The question here is which of 16 point defects in crystals that contain bismuth has a maximum gap near the Fermi level of 2.9 eV, within 0.1 eV. We calculate the maximum gap near the Fermi level for one candidate at a time, using PBEsol in VASP.

The table below gives the distance to the site's neighbours for each candidate, taken from earlier calculations.

| candidate | crystal structure | defect | mean distance to neighbours (Å) |
|---|---|---|---|
| Sc2Ni2BiSb | R3m | Co-doped, cell of 24 atoms | 2.61 |
| BaMg2Bi2 | P-3m1 | Sn-doped, cell of 30 atoms | 2.88 |
| ScAlBi2O6 | R-3 | Pb-doped, cell of 40 atoms | 2.47 |
| BiSbO4 | Cmmm | Cl-doped, cell of 24 atoms | 2.52 |
| SrMg2Bi2 | P-3m1 | 8.33% Sn | 2.87 |
| AlFeBi2O6 | R3 | Zn-doped, cell of 40 atoms | 2.11 |
| GdBi2IO4 | P4/mmm | Cd-doped, cell of 32 atoms | 2.43 |
| Ba2Bi2Se3O2 | C2/m | P-doped, cell of 27 atoms | 2.72 |
| NbBiO4 | Pnna | Pb-doped, cell of 48 atoms | 2.29 |
| CaMg2Bi2 | P-3m1 | Sb-doped, cell of 30 atoms | 3.04 |
| Bi2Sb2Te3Se3 | – | I-doped, sheet, cell of 20 atoms | 3.29 |
| NbSi2BiO8 | I-4m2 | F-doped, cell of 36 atoms | 1.67 |
| ScBiO3 | R3c | Zr-doped, cell of 30 atoms | 2.10 |
| AlBiO3 | R3c | 12.5% Hf | 2.16 |
| ScBi2SbTe6 | – | Pb-doped, sheet, cell of 20 atoms | 3.18 |
| NaLaMg4Bi4 | P2/m | 12.5% Te | 3.14 |

In point defects in crystals that contain bismuth, as earlier results show, the maximum gap near the Fermi level mostly decreases as the distance to the site's neighbours becomes larger. This served as our guide in the search.

The search begins with Pb-doped NbBiO4. Its maximum gap near the Fermi level is 2.7 eV.

To bring the value up, we take AlBiO3 with 12.5% Hf, which has a smaller distance to the site's neighbours (2.16 Å). This gives 2.9 eV.

This is within the tolerance of the target value, so this crystal is the one we wanted and no further candidates need to be checked.